Choosing from crystals that contain oxygen by band gap

The question is which of 11 crystals that contain oxygen has a band gap of 4.539 eV, within 0.200 eV. The band gap is calculated with SOGGA11 in VASP, one candidate at a time. Each candidate's mean atomic mass is known beforehand and listed here.

| candidate | mean atomic mass (u) |
|---|---|
| TeO3 (Pnma) | 43.9 |
| CrSbO3 (R3c) | 44.4 |
| BaAlGaO4 (P6_3) | 42.6 |
| InGaZnO4 (R3m) | 44.8 |
| Hf3SnO8 (P2) | 65.2 |
| BaAl2O4 (P6_322) | 36.5 |
| Ba2Al3GaO8 (P3) | 39.5 |
| CoPtO2 (R-3m) | 71.5 |
| GaCuO2 (R-3m) | 41.3 |
| Ti3SbO2 (P-3m1) | 49.6 |
| CaAlAsO (P6_3mc) | 39.5 |

Among crystals that contain oxygen, a higher mean atomic mass has mostly gone with a smaller band gap in earlier results. That guided the choice here. The search begins with InGaZnO4, whose band gap is 1.567 eV. The result is below the target, so I took BaAl2O4, with a lower mean atomic mass of 36.5 u. It gives 5.066 eV. Since the value is too high, the next choice is Ba2Al3GaO8, whose mean atomic mass is higher at 39.5 u. The result is 4.710 eV. This crystal is the one being sought, so the search ends after three runs.